Effect of share of In replaced by Al on the formation energy of Ga2In6Te3Se5 (Pm)

This section determines the share of In replaced by Al at which Ga2In6Te3Se5 (Pm) has a formation energy of −0.412 eV/atom, within 0.003 eV/atom, using LDA in SIESTA. Runs are restricted to 0, 16.7, 66.7, 83.3 and 100 %, and no intermediate settings can be computed.

With the first setting, 83.3 %, the value is −0.506 eV/atom. Too low so far. A single run cannot show the direction, so the next run is at 66.7 %, which gives −0.491 eV/atom. The last step went the right way but not far enough, so the next run is at 0 %, further on. It gives −0.405 eV/atom. The target lies between the results at 0 % and 66.7 %, so the next run is at 16.7 %, between them. It gives −0.420 eV/atom. The search ends without a match. Between 0 % and 16.7 %, which are neighbours among the available settings, the target of −0.412 eV/atom is bracketed, yet both results miss the tolerance. The nearer one belongs to 0 % (−0.405 eV/atom), and linear interpolation puts the target at about 8 %.